Which strain along [001] under uniaxial stress gives InAlSb2 (P-4m2) the wanted minimum direct gap

We searched for the strain along [001] under uniaxial stress that gave InAlSb2 (P-4m2) a minimum direct gap of 1.361 eV, within 0.007 eV. The calculations used HSE06@PBE in GPAW. The geometries came from an earlier relaxation with LDA. We could run the calculations at -0.75, 0, +0.75 and +1.5 % and at no other settings.

First we tried −0.75 %. That gave 1.376 eV. The first run had used the setting at one end of the range. Its result was too high. Only settings on one side were left. The next was +0.75 %. It gave 1.307 eV.

The runs at −0.75 % and +0.75 % bracketed the target. The next run was at 0 %, in between. It gave 1.343 eV. Results for the neighbouring settings −0.75 % and 0 % bracketed the target of 1.361 eV. Neither was close enough. The best was −0.75 %, with 1.376 eV. A straight line between the two results hit the target at about −0.41 %. No setting was found.